Here we look for a crystal with a formation energy of −2.224 eV/atom, within 0.100 eV/atom, among 14 crystals that contain tin. One candidate at a time is calculated with PBE+U using VASP. Before we start, let's look at the volume per atom of each candidate, as found in earlier calculations.

```
candidate             volume per atom (Å³)
CoAg2SnO4 (Pc)                        15.6
Eu2TmFe6Sn5 (Immm)                    20.2
Sr3VSnO7 (I4mm)                       14.0
Sr2CoSn2O7 (P-42_1m)                  17.2
Sr3Eu2Sn2P6 (Pbam)                    27.1
GdRuSn (Pnma)                         22.2
La3VSnO8 (Cmcm)                       16.1
LiCrSnO4 (Imma)                       11.8
CrSnO2F2 (C2/c)                       14.4
La3FeSnO8 (Cmcm)                      15.4
Nd2EuPd5Sn5 (C2/m)                    22.5
MnSn2O4 (spinel)                      14.9
GdCu9Sn4 (I4/mcm)                     16.7
Na2Mn3SnO8 (Cmc2_1)                   12.0
```

What do earlier results for crystals that contain tin tell us? Mostly, a larger volume per atom goes together with a higher formation energy, and we will let this guide the choice. First on the list is Na2Mn3SnO8, which gives a formation energy of −1.943 eV/atom. That is too high, so next is a crystal with a smaller volume per atom: LiCrSnO4, at 11.8 Å³. It gives −2.280 eV/atom. This crystal matches the target, which ends the search after two runs.